Locating the strain along [001] under uniaxial stress that yields a desired volume per atom for AlHO2 (Pa-3)

This section locates the strain along [001] under uniaxial stress at which the calculated volume per atom of AlHO2 (Pa-3) equals 6.78 Å³, within 0.01 Å³. All runs use r2SCAN in the unnamed plane-wave code. The accessible settings are restricted to 0, +0.8, +1.6 and +2.4 %.

Starting from +0.8 %, the calculation gives 6.75 Å³. +2.4 % is chosen next because the value is too low and stretching a crystal usually gives it more volume. This run gives 6.82 Å³.

A linear estimate from the last two points places the target near +1.49 %. We run the closest setting, +1.6 %, and obtain 6.79 Å³. The search is complete after three runs, since this value matches the target within the tolerance.